# A search over crystals that contain vanadium for a set electronic permittivity

We have 12 crystals that contain vanadium. We look for one with an electronic permittivity of 4.61, within 0.10. Each candidate is calculated separately with r2SCAN, using the unnamed code. From earlier calculations, each candidate has a known band gap. The table gives them.

| candidate | band gap (eV) |
|---|---|
| LaVO4 (I4_1/amd) | 3.454 |
| YV2InO8 (I-4) | 2.487 |
| Na3VO4 (I-42m) | 4.326 |
| Li3VO4 (Pmn2_1) | 4.450 |
| YV2GaO8 (I-4) | 2.263 |
| YV2AlO8 (I-4) | 2.437 |
| V2MoO8 (Cmm2) | 1.267 |
| Sr3V2O8 (R-3m) | 4.102 |
| VCoSi (half-Heusler) | 0.806 |
| LuYV2O8 (I-4) | 3.056 |
| LuVO4 (I4_1/amd) | 3.323 |
| VAg3O4 (C2/c) | 1.162 |

What do earlier results tell us? For crystals that contain vanadium, the electronic permittivity is mostly lower when the band gap is larger. We pick candidates with this in mind.

The search begins with LaVO4, which gives 3.91.

This is too low. So we pick a crystal with a smaller band gap: LuVO4, with 3.323 eV. It gives 4.14.

The value falls short of the target. Next is LuYV2O8, with a smaller band gap, namely 3.056 eV. The calculation gives 4.72.

The results so far and the search rule place the wanted band gap between 3.056 eV and 3.323 eV. None of the untried candidates has a band gap in that range. The closest result was that of LuYV2O8, at 4.72. The search ends here after three runs.